At which pressure does the refractive index of SiO2 (P3_121) reach 1.651? A deviation of 0.005 is allowed. The runs use LDA in Quantum ESPRESSO 7.5. The settings at which a calculation may be performed are restricted to 0, 3, 6, 9 and 12 GPa.

The first run is at 0 GPa. It gives 1.594. An end setting was tried first, and the value was too low. The remaining settings all lie on one side of it. Next comes 3 GPa, which gives 1.626. Draw a straight line through the last two results. It meets the target near 5.3 GPa. The closest setting is 6 GPa, which gives 1.649. The value is close enough to the target. No further runs are needed.